**Which biaxial strain in the (0001) plane brings MoSeS (R3m) to the wanted density**

To find the biaxial strain in the (0001) plane at which the density of MoSeS (R3m) comes to 6.09 g/cm³ (within 0.01 g/cm³), I did a series of SevenNet-0+D3(BJ) calculations with SevenNet 0.13.0. The setup allows runs at -2, -1, 0, +1 and +2 %, but not at any other setting.

Starting at 0 %, the calculation gave 6.19 g/cm³. With the current value too high, and given that stretching a crystal usually lowers its density, the sensible next step was +2 %. It produced 6.09 g/cm³. This lands close enough to the target of 6.09 g/cm³, and the search ended after two runs.